The question was at which pressure the mean nearest-neighbour distance of GaAlP2 (P-4m2) reached 2.3315 Å, within 0.0020 Å. I answered it with calculations using r2SCAN in the unnamed code. The calculations could only be run at 0, 1.5, 3 and 4.5 GPa.

My first run was at 0 GPa. It gave 2.3668 Å.

The result so far was too high, and pressure usually brings the atoms closer together. That pointed to 1.5 GPa as the next setting, which gave 2.3541 Å.

From a linear estimate based on the last two runs, the target lay at about 4.2 GPa. I used 4.5 GPa, the nearest setting available, and got 2.3310 Å.

With that run inside the tolerance, the search was complete after three runs.